Among 13 crystals that contain scandium, we want the one whose formation energy lies within 0.100 eV/atom of -3.456 eV/atom. We calculate the formation energy for one candidate at a time with r2SCAN, using VASP. Previous calculations provide the mean nearest-neighbour distance for every candidate:

| candidate | mean nearest-neighbour distance (Å) |
|---|---|
| Sc6AlGa2InN10 (Amm2) | 2.149 |
| Sc4InN5 (I4/m) | 2.215 |
| ScTaO4 (C2/m) | 1.939 |
| Sc2Al2GaN5 (C2/m) | 2.083 |
| ScGa3O6 (R3) | 1.948 |
| YSc4N5 (C2/m) | 2.236 |
| ScHf3N4 (Pm-3m) | 2.252 |
| ScIn3N4 (P-43m) | 2.129 |
| YSc5N6 (Pmmm) | 2.260 |
| Sc5AlN6 (P4/mmm) | 2.155 |
| LuScTaNbO8 (P2) | 1.958 |
| Sc3Cu (Cu3Au type) | 3.068 |
| Sc3AlGa4As8 (Pm) | 2.489 |

Among crystals that contain scandium, a larger mean nearest-neighbour distance has mostly gone with a higher formation energy in earlier results, and this guides which candidate to try next.

First up is YSc4N5, with a calculated formation energy of -2.141 eV/atom. That is above the target, so the next candidate should have a smaller mean nearest-neighbour distance: ScTaO4, whose mean nearest-neighbour distance is 1.939 Å. It gives -3.480 eV/atom. This crystal meets the target of -3.456 eV/atom within the tolerance, so it is the one we were looking for, found after two runs.